**Matching a target ionisation energy within a set of films that contain antimony**

The task is to find, among 12 films that contain antimony, a crystal with an ionisation energy of 4.865 eV, within 0.020 eV. Each candidate is calculated in turn with PBEsol in the unnamed plane-wave code. Earlier calculations give the mean nearest-neighbour distance of each candidate, listed below.

```
candidate,crystal structure,film,mean nearest-neighbour distance (Å)
In5Sb2AsP2(11-20),R3m,8.7 Å,2.62
Al2B3SbN6(11-20),–,"8 Å, Sb at the surface",1.62
KSbO3(10-11),R-3,4.5 Å,2.07
AlGaIn3Sb5(11-20),R3m,6.8 Å,2.74
Al3Ga2SbAs4(11-20),R3m,8.1 Å,2.46
K2HfSb2S6(10-10),P-3,11.7 Å,2.59
AlGa2SbAs2(11-20),P3m1,8.2 Å,2.47
La2SbTe3(100),P4/nmm,8.8 Å,3.09
AlGa2InSb4(11-20),R3m,11.0 Å,2.66
Ga4SbAsP2(11-20),R3m,10.0 Å,2.40
PtSbAs(001),P2_13,12.4 Å,2.51
GaInSbAs(11-20),P3m1,10.7 Å,2.53
```

Earlier results give us a hint for films that contain antimony. Those whose mean nearest-neighbour distance is larger mostly have an ionisation energy that is lower, so we pick candidates with that in mind. For AlGaIn3Sb5(11-20), the first candidate, we obtain 4.683 eV. Too low. We move to K2HfSb2S6(10-10), whose mean nearest-neighbour distance is smaller at 2.59 Å, and get 4.071 eV. With K2HfSb2S6(10-10), the result went the wrong way, so the mean nearest-neighbour distance clearly is not the whole story. We keep searching. We need to go up, so we try a smaller mean nearest-neighbour distance: KSbO3(10-11) at 2.07 Å, which gives 5.708 eV. From a straight line through the last two points, the target should sit at a mean nearest-neighbour distance of about 2.34 Å. Ga4SbAsP2(11-20), at 2.40 Å, is the closest one left and gives 4.878 eV. That matches the target of 4.865 eV, so this is the crystal we were looking for, found after four runs.